**On the shear strain between [110] and [001] required for a given phonon-limited hole mobility at 300 K in Ge (diamond)**

At which shear strain between [110] and [001] does the phonon-limited hole mobility at 300 K of Ge (diamond) reach 6449.9 cm²/(V s), within 300.0 cm²/(V s)? This was determined by r2SCAN calculations in VASP 6.6.1. For the mobility, the bands were fitted to HSE06 in VASP, and the electron–phonon couplings come from a GGA in Quantum ESPRESSO. Only the following settings can be computed: 0, +1.2, +2.4 and +3.6 %.

The search begins at +1.2 %, where the result is 3857.7 cm²/(V s).

As the value falls short of the target and the direction is not yet known, the next run is placed at +2.4 %. It gives 6452.3 cm²/(V s).

The tolerance is satisfied with this run, which concludes the search after two runs.